Calculations with HSE06 in VASP are used to answer one question: at which share of Sn replaced by Ge does ScAuSn (half-Heusler) reach a band gap of 0.337 eV, within 0.010 eV? The atomic positions and cell shapes had already been relaxed with r2SCAN. The present calculations start from those structures. Only a fixed set of settings can be run: 0, 25, 50, 75 and 100 %.

The first run, at 50 %, gives 0.413 eV. The result is too high, but one point alone does not show the direction. A second run at 25 % gives 0.373 eV.

Drawing a straight line through the last two results, we expect the target near 3 %. We run at 0 %, the closest setting available, and obtain 0.337 eV. That value is near enough to the target, so we stop after three runs.